Finding the thickness of a film with (10-10) faces that gives CdTe (wurtzite) its wanted minimum direct gap

This search targets a minimum direct gap of 1.37 eV, within 0.03 eV, for CdTe (wurtzite). The variable is the thickness of a film with (10-10) faces, and PBEsol calculations in Quantum ESPRESSO 7.5 supply each value. Only the settings 4, 7.9, 11.9 and 15.9 Å enter the calculations, so the answer must come from among them.

At 4 Å, the first calculation yields 1.75 eV. With the first run at the edge of the range and its value too high, every remaining candidate lies on one side. The search turns to 11.9 Å and obtains 1.22 eV. With the target enclosed by 4 Å and 11.9 Å, the search moves to 7.9 Å in between and finds 1.38 eV. This is within the tolerance of the target value, so the search ends.